**Picking a candidate from crystals that contain gallium by longitudinal speed of sound**

Among 12 crystals that contain gallium, we want one whose longitudinal speed of sound is 5.096 km/s, within 0.100 km/s. The longitudinal speed of sound is calculated for each candidate in turn, with PBEsol in GPAW 26.7.0. Here is the known mean atomic mass for every candidate.

```
candidate   structure  mean atomic mass (u)
LiGaInPt        F-43m                    97
AlGaIn2S6          R3                    52
Ga2AsCl        Pmn2_1                    62
GaP          wurtzite                    50
SrGaGeH          P3m1                    58
Ga3In2As5          C2                    81
GaAl3As4         Pmm2                    56
LuGaIn2        P4/mmm                   119
AlGaTl2Se4      I-42m                   103
AlGaS3            R3c                    39
Ga4SbAs3        P-43m                    78
YGa2           P6/mmm                    76
```

Earlier work on crystals that contain gallium gives a useful rule of thumb: higher mean atomic mass, mostly lower longitudinal speed of sound. That is what steers the next pick.

For the first candidate, Ga2AsCl, the longitudinal speed of sound is 3.185 km/s.

Below target, so on to AlGaS3, where the mean atomic mass is lower (39 u). It gives 6.688 km/s.

From the last two runs, a linear estimate suggests a mean atomic mass near 49 u. GaP is closest among the rest at 50 u, and it comes out at 6.137 km/s.

Too high. Next is GaAl3As4, whose mean atomic mass is higher at 56 u, and it gives 5.551 km/s.

A straight line through the last two results puts the target at a mean atomic mass of about 61 u. Of the crystals left, SrGaGeH comes nearest, at 58 u, and it gives 4.595 km/s.

That wraps up the search. Going by the results so far and the rule we used to guide it, the crystal we want should have a mean atomic mass between 56 u and 58 u, but none of the untried candidates falls in that range. The closest result was GaAl3As4's, at 5.551 km/s.